This search concerns CaC2 (I4/mmm) and its change in volume per atom. The target is −6.954 %, with a tolerance of 0.600 %. The setting to vary is the pressure, and the runs use PBEsol in Quantum ESPRESSO. The only settings that can be computed are 5, 10, 15 and 20 GPa.

The first setting tried is 10 GPa. The calculation gives −12.052 %. The first value lies below the target. One run cannot tell which way to move. A second run at 20 GPa gives −19.311 %. A straight line through the last two runs reaches the target at about 3.0 GPa. The nearest available setting is 5 GPa. It gives −6.983 %. The result falls inside the tolerance. The search is complete.